For ThS2 (Pnma), we search for the thickness of a film with (001) faces that brings the ionisation energy to 7.304 eV, within 0.060 eV. Each run uses HSE03 in VASP 6.6.1. A relaxation with PBEsol precedes these calculations and supplies the structures. Only the settings 4.3, 8.6, 12.8 and 17.1 Å are available for a run, and the search stays within them.

We start at 8.6 Å and obtain 7.155 eV. The result lies below the target, and one run leaves the direction open. We therefore calculate at 12.8 Å and find 5.510 eV. We reverse direction, because the last step increased the distance to the target. At 4.3 Å we get 7.301 eV. This meets the target of 7.304 eV within the tolerance, after three runs in total.